Setting the density of SrTe (rock salt) by share of Sr replaced by Ca

Using VASP 6.6.1 at the PBEsol level, we searched for the share of Sr replaced by Ca giving SrTe (rock salt) a density of 4.686 g/cm³, within 0.020 g/cm³. We can carry out calculations at 0, 25, 50, 75 and 100 %, and at no other settings.

The run at 100 % comes out at 4.455 g/cm³.

Starting from an extreme setting gave a value below the target. That leaves only the settings on one side, and 75 % comes next, at 4.576 g/cm³.

A straight line through the last two runs reaches the target at about 52 %. The nearest available setting is 50 %, which gives 4.697 g/cm³.

Close enough to 4.686 g/cm³, so the search is complete.